Finding the biaxial strain in the (001) plane at which CaHoPd2 (Heusler) reaches a target density

In this protocol the biaxial strain in the (001) plane is varied until the density of CaHoPd2 (Heusler), calculated with PBEsol in VASP, matches 8.490 g/cm³ within 0.020 g/cm³. Runs are available at -1.5, 0, +1.5 and +3 % and at no other setting.

A first calculation at +3 % gives a value of 8.125 g/cm³.

As the current result is too low and stretching a crystal usually lowers its density, the search continues on the side this indicates, with 0 %. That run gives 8.369 g/cm³.

Drawing a straight line through the two most recent results, we estimate that the target is reached near −1.5 %. We therefore run at −1.5 %, the closest available setting, and obtain 8.493 g/cm³.

Since this falls inside the tolerance, the search ends, after three runs in total.